I looked for the pressure at which the lattice parameter a of NiPtSi (half-Heusler) hits 5.5128 Å (tolerance 0.0090 Å), using PBE in VASP. Runs are only available at 0, 5, 10, 15 and 20 GPa.

At 15 GPa the result is 5.4791 Å.

Pressure usually shortens the lattice parameters. With the current value too low, that points to 10 GPa, and the run there gives 5.5188 Å. This is within the tolerance, and the search is done.